**Searching crystals of space group Pm-3m that contain carbon for a wanted shear modulus**

Let's search 13 crystals of space group Pm-3m that contain carbon for one whose shear modulus comes to 88.3 GPa, within 7.0 GPa, calculating one candidate at a time with PBEsol in VASP. The table below lists the mean nearest-neighbour distance of each candidate, known from earlier calculations.

| candidate | mean nearest-neighbour distance (Å) |
|---|---|
| ZnCo3C | 1.9955 |
| Ti3VC4 | 2.1240 |
| Ta3AlC | 2.3028 |
| In4C3N | 2.3689 |
| MgNi3C | 2.0432 |
| Sc3AlC | 2.4209 |
| Ta3WC4 | 2.2096 |
| Fe3GeC | 1.9999 |
| Y3AlC | 2.6192 |
| In4CN3 | 2.3393 |
| Sc3ZnC | 2.4155 |
| GaW3C | 2.2299 |
| La3AlC | 2.7786 |

We can lean on earlier results here. For crystals of space group Pm-3m that contain carbon, a larger mean nearest-neighbour distance mostly comes with a lower shear modulus.

Our first calculation is for La3AlC, which comes to 34.7 GPa.

Below the target. Next is Sc3AlC, whose mean nearest-neighbour distance is smaller at 2.4209 Å, giving 87.8 GPa.

So this is the crystal we were looking for.